### Finding a suitable density of states near the Fermi level among crystals that contain nitrogen

Which of 8 crystals that contain nitrogen has a density of states near the Fermi level of 0.386 states/eV per atom, to within 0.004 states/eV per atom? We calculate the density of states near the Fermi level for one candidate at a time, using rVV10 in Quantum ESPRESSO. A separate method, r2SCAN, was used to relax the crystal structures before these calculations were run.

The table below lists the mean atomic mass of each candidate, which is already known.

\begin{tabular}{lrr}
\hline
candidate & structure & mean atomic mass (u) \\
\hline
Hf2Ti2CN3 & R3m & 63.34 \\
Zr2Ti2CN3 & R3m & 41.53 \\
Ti2Mo2CN3 & R3m & 42.71 \\
HfVCN & R3m & 63.86 \\
Ti3AlN4 & R-3m & 28.33 \\
ZrWMo2N4 & P2/m & 65.37 \\
Al3Ga2AsN4 & Imm2 & 35.13 \\
ZrVCN & R3m & 42.05 \\
\hline
\end{tabular}

Among crystals that contain nitrogen, a higher mean atomic mass has mostly gone with a higher density of states near the Fermi level in earlier results, and this helps us decide what to try next. We begin with Ti2Mo2CN3, which gives a density of states near the Fermi level of 0.511 states/eV per atom. Since the value is too high, we look for a lower mean atomic mass. Ti3AlN4 has 28.33 u, and its result is 0.386 states/eV per atom. This is close enough, so this crystal is our answer after two runs.